Which of 15 films that contain manganese has a surface energy of 1.746 J/m², to within 0.080 J/m²? We calculate the surface energy one candidate at a time with PBE in VASP 6.6.1. From earlier calculations, the candidates have the following mean nearest-neighbour distances.

| candidate | crystal structure | film | mean nearest-neighbour distance (Å) |
|---|---|---|---|
| VMnO4(001) | P2_1/c | 7.3 Å | 1.80 |
| MnNiP(010) | Pnma | 5.2 Å | 2.27 |
| MnP(001) | Pnma | 11.7 Å | 2.27 |
| MnNi2Sn(110) | Heusler | 4.3 Å | 2.52 |
| Mn2BiSb(11-20) | P-6m2 | 6.3 Å | 2.76 |
| MnCo2Au(110) | Pmm2 | 4.3 Å | 2.42 |
| MnNi(110) | P4/mmm | 10.4 Å | 2.48 |
| MnSi(001) | P2_13 | 4.5 Å | 2.36 |
| MnFe2(001) | Fmmm | 12.1 Å | 2.42 |
| MnFeTe2(11-20) | P-3m1 | 6.2 Å | 2.58 |
| Mn3Ge(0001) | P6_3/mmc | 4.2 Å | 2.48 |
| MnBi(10-10) | NiAs type | 7.5 Å | 2.79 |
| MnCdTe2(11-20) | P-3m1 | 4.2 Å | 2.88 |
| MnFe2Co2(001) | C2/m | 13.6 Å | 2.42 |
| MnGe(001) | P2_13 | 9.5 Å | 2.45 |

Earlier results for films that contain manganese show that those with a larger mean nearest-neighbour distance mostly have a lower surface energy. This guides the choice of candidates.

First we calculate MnFeTe2(11-20) and obtain 0.649 J/m². That falls short. A crystal with a smaller mean nearest-neighbour distance is next, namely MnNiP(010) at 2.27 Å, giving 1.671 J/m². So this is the crystal that matches the target of 1.746 J/m², and the search ends.